For SiGeO4 (P2_1), the aim is a band gap of 3.99 eV within 0.01 eV, reached by varying the biaxial strain in the (001) plane. The runs use PBE in GPAW. Calculations are available only at the settings -1.5, -0.75, 0, +0.75 and +1.5 %.

A first calculation at -1.5 % yields 4.07 eV. The value from the first run, made at the end of the available range, is too high. The search accordingly moves to the settings that remain on one side, beginning with 0 %, which gives 4.04 eV.

Continuing in the same direction, the next run at +1.5 % gives 3.98 eV. This value lies within the tolerance of the target, so the search stops here.